This section determines, by PBE+D3 calculations in SIESTA 5.4.2, the share of Si replaced by Ge for which the lattice parameter a of Si2As2O (Cmc2_1) is 10.7153 Å, within 0.0100 Å. No settings other than 0, 25, 50, 75 and 100 % are accessible to calculation.

The initial run is made at 50 % and gives 10.6257 Å. Since the value is too low and its dependence on the setting is not yet known, a further run is made at 0 %. It gives 10.5022 Å. The straight line through the two most recent points crosses the target at about 86 %. A run at 75 %, the nearest available setting, gives 10.7084 Å. As this is within the tolerance of the target value, no further runs were made. The search required three runs.

The runs described above are listed in the following table in the order in which they were carried out.

| share replaced (%) | a (Å) |
|---|---|
| 50 | 10.6257 |
| 0 | 10.5022 |
| 75 | 10.7084 |